The objective was a minimum direct gap of 1.362 eV (tolerance 0.005 eV) for TiSiC2 (P3m1), adjusted through the biaxial strain in the (0001) plane. Runs were done in VASP 6.6.1 with PBEsol. The calculations could be set up at -1.5, 0, +1.5 and +3 % and at no other settings.

The starting point was 0 %. The result was 1.299 eV.

This was too low. With only one run, the direction was not yet known, so a second run was made at +1.5 %. It gave 1.332 eV.

A straight line through the last two runs reached the target at about +2.9 %. The nearest available setting was +3 %, which gave 1.361 eV.

The tolerance was met, and the search ended here.